# Biaxial strain in the (001) plane as a route to a target band gap in GaAlN2 (P-4m2)

For GaAlN2 (P-4m2), the aim is a band gap of 2.968 eV, within 0.005 eV, and the biaxial strain in the (001) plane needed for it is sought through calculations with LDA in VASP. Runs could be performed at 0, +0.8, +1.6 and +2.4 % and at no other settings.

The search begins at 0 %, which gives 3.028 eV. With the first run placed at the extreme end of the range and its result too high, the search could only move in one direction. +0.8 % was therefore tried next, giving 2.998 eV. The last two runs, joined by a straight line, point to about +1.60 %. The closest available setting, +1.6 %, gives 2.967 eV. The result falls within the tolerance, which concluded the search.